Among 13 crystals of two elements, I wanted one with a maximum zone-centre phonon frequency without LO shift of 120.60 cm⁻¹, to within 9.00 cm⁻¹. The maximum zone-centre phonon frequency without LO shift was calculated with vdW-DF-C09 in SIESTA for one candidate at a time. The candidates, with their known mean atomic mass:

```
candidate     structure  mean atomic mass (u)
CaCl2              R-3m                    37
PdPt             P4/mmm                   151
BiSb                R3m                   165
CdCl2              R-3m                    61
Ti3Au             Pm-3n                    85
RuSb2              Pnnm                   115
AlN               P-6m2                    20
IrRu5               R32                   116
BiAs                R3m                   142
Cu2Rh         CdI2 type                    77
PtRu             P4/mmm                   148
TaAl3            I4/mmm                    65
Ti2Ni      antifluorite                    51
```

Earlier results for crystals of two elements show that those with a higher mean atomic mass mostly have a lower maximum zone-centre phonon frequency without LO shift. I used this to guide the choice.

1. I began with AlN and got 841.58 cm⁻¹.
2. Since the result is above the target, I picked PdPt, with a higher mean atomic mass of 151 u. Its result is 214.12 cm⁻¹.
3. That is too high, so next is a crystal with a higher mean atomic mass: BiSb, with 165 u. It gives 121.16 cm⁻¹.

This is the crystal I was looking for, so the search ends here.